## Finding a crystal with a target elastic constant C44 among crystals of the CsCl type

The aim is to find which of 13 crystals of the CsCl type has an elastic constant C44 of 117 GPa within 4 GPa. Calculations with MACE-MPA-0 in MACE treat the candidates one after the other. Earlier calculations give the following values of mean nearest-neighbour distance for the candidates.

| candidate | mean nearest-neighbour distance (Å) |
|---|---|
| AlNi | 2.4982 |
| TaNb | 2.8735 |
| LiCu | 2.5585 |
| ZnRe | 2.6377 |
| InSn | 3.2873 |
| LiAg | 2.7546 |
| AgSn | 3.1006 |
| BeCo | 2.2402 |
| CdAg | 2.9311 |
| AlCu | 2.5803 |
| MnAu | 2.7858 |
| LiAu | 2.7138 |
| MgTi | 2.9232 |

The choice of candidates follows a trend seen in earlier results for crystals of the CsCl type. In these, a larger mean nearest-neighbour distance usually comes with a lower elastic constant C44. CdAg comes first, with a calculated elastic constant C44 of 39 GPa. The value falls short of the target. We therefore choose AlNi, whose mean nearest-neighbour distance is smaller at 2.4982 Å, and obtain 117 GPa. The crystal thus meets the target of 117 GPa, and no further candidate is needed.